### Finding the pressure that gives BiVO4 (I4_1/amd) a chosen density

The density of BiVO4 (I4_1/amd) should come to 6.46 g/cm³, within 0.03 g/cm³. The question is which pressure achieves this. Runs with PET-OMAD-S in UPET 0.3.1 are used to find out. The search is limited to 0, 3, 6, 9 and 12 GPa. Runs cannot be made at any other setting.

The opening run uses 0 GPa. It yields 6.31 g/cm³. So far the result is too low. Since pressure raises the density, the search moves to 6 GPa. That run gives 6.61 g/cm³.

A linear estimate from the last two runs points to about 3.0 GPa. The closest setting that can be used is 3 GPa. The result there is 6.46 g/cm³. That is close enough to 6.46 g/cm³. No further runs are needed.